Here we ask which of 8 carbon interstitials in crystals that contain oxygen comes within 0.050 eV of a defect formation energy of 2.632 eV. Calculations with PBE in VASP are run for one candidate after another.

For each candidate, the maximum shift of a host atom is already known from earlier calculations. The values are collected in the following table.

```
candidate  crystal structure                            defect  max. shift of a host atom (Å)
CrPdO2                  R-3m  C interstitial, cell of 29 atoms                           0.14
Ru3WO8                  P2/m  C interstitial, cell of 25 atoms                           1.09
IrO2                  rutile  C interstitial, cell of 25 atoms                           1.19
Zr3O                  P6_322  C interstitial, cell of 25 atoms                           0.05
Ir2RuWO8                Cmmm  C interstitial, cell of 25 atoms                           0.87
CaH2CClO3               C2/m  C interstitial, cell of 33 atoms                           0.84
RuO2                P4_2/mnm  C interstitial, cell of 25 atoms                           0.42
ZnCdC2O6                 R-3  C interstitial, cell of 41 atoms                           0.90
```

Among carbon interstitials in crystals that contain oxygen, a larger maximum shift of a host atom usually goes with a higher defect formation energy, according to earlier results. This helps us decide which candidate to try next.

The search opens with the C interstitial in CaH2CClO3, whose calculated defect formation energy is 3.874 eV. Too high. The next candidate should have a smaller maximum shift of a host atom, so we pick the C interstitial in CrPdO2, with 0.14 Å, and get 2.647 eV. So this crystal is the one we were searching for, and we can stop here.